The density of Si3N4 (P31c) as a function of biaxial strain in the (10-10) plane

For Si3N4 (P31c), we need the biaxial strain in the (10-10) plane at which its density comes to 3.18 g/cm³ within 0.01 g/cm³. We find it with PBE runs in VASP 6.6.1. Any run has to use one of -2.4, -1.6, -0.8 and 0 %.

The first run, at 0 %, gives 3.12 g/cm³. The value so far is too low. Since stretching a crystal usually lowers its density, the next run uses −0.8 %, which gives 3.15 g/cm³.

From a straight line through the two latest results, the target should lie near −1.60 %. The closest setting, −1.6 %, gives 3.19 g/cm³. That is close enough to the target of 3.18 g/cm³, and the search stops here.